Tuning the volume per atom of PtIrSi2 (Pmn2_1) by strain along [100] under uniaxial stress

Which strain along [100] under uniaxial stress gives PtIrSi2 (Pmn2_1) a volume per atom of 14.62 Å³? The tolerance is 0.01 Å³. Runs with r2SCAN in the unnamed plane-wave code settle this. Only the settings -0.5, 0, +0.5 and +1 % are available for runs.

The search starts at 0 %. The value there is 14.60 Å³.

It is known that stretching a crystal usually gives it more volume. The value reached so far is too low. The next run therefore uses +0.5 %. Its result is 14.63 Å³. The tolerance is met. The search is complete after two runs.